At which number of layers does the ionisation energy of SnS2 (CdI2 type) reach 6.71 eV, within 0.01 eV? Calculations with LDA in SIESTA are used to answer this. The structures used here are those obtained from a preceding relaxation with rVV10. Calculations are available at 1, 2, 3 and 4 layers and at no other settings.

The first run, at 4 layers, gives 6.66 eV. Too low a value from the first run, made at the end of the available range, leaves only one direction open. The next run therefore uses 3 layers and gives 6.72 eV. With this result inside the tolerance, the search stops here, having taken two runs.